This report covers a search for the strain along [1-100] under uniaxial stress that gives WS2 (R3m) a minimum direct gap of 1.848 eV within 0.005 eV, based on rev-vdW-DF2 calculations in VASP 6.6.1. The search is confined to 0, +0.5, +1 and +1.5 %, since runs are possible at these settings only.

The first run, at 0 %, gives 1.886 eV. With +0.5 %, the next run gives 1.848 eV. This follows from the first run, which used the outermost setting and returned a value that was too high, so only one side of the range was left to search. This agrees with the target within tolerance, which ends the search.